The question is simple to state: what biaxial strain in the (001) plane gives TaAlO4 (C2/m) an effective electron mass of 1.31 mₑ, to within 0.01 mₑ? Calculations with PBE in CP2K 2026.2 provide the answer. For this question, I am limited to -1.5, -0.75, 0, +0.75 and +1.5 %.

I begin at 0 %, which gives 1.26 mₑ.

This falls short of the target. To learn which way the value moves, I need a second run, and at -0.75 % I get 1.23 mₑ.

From the last two runs, a straight line suggests about +1.25 %. I take +1.5 %, the nearest available setting, which gives 1.34 mₑ.

Fitting a straight line through the two latest runs, I estimate +0.89 %. At +0.75 %, the closest setting available, the value is 1.30 mₑ.

That is close enough to the target of 1.31 mₑ, and I stop after four runs.